## Finding a specified surface energy among films that contain gallium

The question is which of 11 films that contain gallium has a surface energy of 0.88 J/m², within 0.03 J/m². We calculate the surface energy for one candidate at a time, with MACE-MPA-0+D3(BJ) in MACE.

We begin from values obtained in earlier calculations. The mean nearest-neighbour distance of each candidate is shown below.

\begin{tabular}{lrrr}
\hline
candidate & crystal structure & film & mean nearest-neighbour distance (Å) \\
\hline
Ga2AsP(010) & Cm & 17.6 Å & 2.374 \\
GaAs(110) & zinc blende & 18.3 Å & 2.448 \\
Al5GaAs4P2(010) & Cm & 12.0 Å & 2.374 \\
Al2Ga3As5(11-20) & R3m & 4.1 Å & 2.427 \\
GaAlAs2(010) & Cm & 17.9 Å & 2.444 \\
GaInN2(11-20) & R3m & 8.5 Å & 1.964 \\
AlGaInAs3(11-20) & P3m1 & 6.3 Å & 2.469 \\
Al2Ga2GeO8(001) & C2/m & 22.9 Å & 1.838 \\
Li3AlGa2O6(010) & C2/m & 4.3 Å & 1.896 \\
Al2GaIn2As5(010) & Cm & 8.3 Å & 2.484 \\
Ga2InAs2P(100) & Imm2 & 8.1 Å & 2.435 \\
\hline
\end{tabular}

To guide the choice, we rely on a trend seen in earlier results for films that contain gallium: where the mean nearest-neighbour distance is larger, the surface energy is mostly lower.

The first calculation, for Al2Ga2GeO8(001), gives 1.51 J/m².

The result is above the target. We therefore choose a candidate with a larger mean nearest-neighbour distance, namely Ga2AsP(010) (2.374 Å), and obtain 0.86 J/m².

Hence this crystal is the one we set out to find, and the search ends.